Locating the strain along [11-20] under uniaxial stress that yields a desired volume per atom for ZrSeS (P3m1)

For ZrSeS (P3m1), we vary the strain along [11-20] under uniaxial stress until the volume per atom matches 22.83 Å³ to within 0.04 Å³, calculated with PBE+D3(BJ) in VASP. Only the settings -2.4, -1.2, 0, +1.2 and +2.4 % are admissible for the calculations.

We start at -1.2 % and obtain 22.91 Å³. -2.4 % is chosen next because the value is too high and stretching a crystal usually gives it more volume. This run gives 22.72 Å³. The search ends without a matching setting. Adjacent settings -2.4 % and -1.2 % bracket the target of 22.83 Å³, yet both miss the tolerance. The nearer result belongs to -1.2 % (22.91 Å³), and interpolation gives an estimate of about -1.7 %.